The question is: what share of Sb replaced by As brings the Young's modulus of LaSb (rock salt) to 83.53 GPa, to within 1.00 GPa? The calculations use PBEsol in VASP. The available settings are 0, 25, 50, 75 and 100 %. Values between them cannot be run.

The first run, at 50 %, gives 89.60 GPa. The value is above the target. With only one run we cannot tell which way to move, so we try 25 %. The result is 83.81 GPa. The value is close enough to the target of 83.53 GPa, so no further run is needed.